The effective electron mass of crystals of space group I-42m and the search for a target value

Among 9 crystals of space group I-42m, one with an effective electron mass of 0.967 mₑ (tolerance 0.020 mₑ) is sought. Each candidate is calculated in turn with PBE in GPAW. Each structure was first relaxed with PBEsol. Earlier calculations give the band gap of each candidate:

```
candidate   band gap (eV)
BaLi2GeSe4            1.2
CaCu2SiTe4            0.9
KAg2PS4               1.3
LiGa2AgS4             1.6
Ba6SiGeO10            3.3
CaCu2SnSe4            0.4
LaAl2BiO6             2.6
LaLuAl2O6             3.9
BaCaHf2O6             4.2
```

In earlier results for crystals of space group I-42m, band gaps and effective electron masses mostly rise together, a larger band gap going with a larger effective electron mass. This guides the choice.

For CaCu2SiTe4, tried first, the effective electron mass comes out at 0.542 mₑ.

Too low, hence Ba6SiGeO10, with band gap 3.3 eV, which is larger. It gives 0.541 mₑ.

Ba6SiGeO10 moves away from the target, so band gap is not the only factor. Continuing. Since the value lies below the target, the search picks BaCaHf2O6, whose band gap of 4.2 eV is larger. It gives 0.974 mₑ.

This matches 0.967 mₑ within the tolerance, so this crystal is the one looked for.